One candidate at a time, the mean nearest-neighbour distance of 10 crystals that contain indium is calculated with WC in SIESTA until one comes to 2.348 Å, within 0.030 Å.

Each candidate's mean atomic mass is available in advance, as listed here.

| candidate | mean atomic mass (u) |
|---|---|
| AlGaIn2Te3Se (Immm) | 99 |
| Sc2InN3 (I4/mmm) | 41 |
| ScInO3 (R-3c) | 42 |
| Al4In2As3N3 (Cm) | 50 |
| AlIn3Sb3P (Amm2) | 96 |
| InCu2Ag (F-43m) | 87 |
| YInAsBr3 (Pmmm) | 86 |
| CuInS2 (R3m) | 61 |
| InF3 (Fm-3m) | 43 |
| GaInSbP (Cm) | 84 |

The choice follows a trend seen in earlier results for crystals that contain indium: where the mean atomic mass is higher, the mean nearest-neighbour distance is mostly larger.

The search starts with AlGaIn2Te3Se, which gives 2.877 Å.

The result exceeds the target. Next is a crystal with a lower mean atomic mass, Al4In2As3N3 (50 u), which gives 2.087 Å.

Joining the last two results by a straight line, the target corresponds to a mean atomic mass near 66 u. Next is CuInS2, at 61 u, giving 2.342 Å.

This crystal meets the criterion, so no further candidates are checked.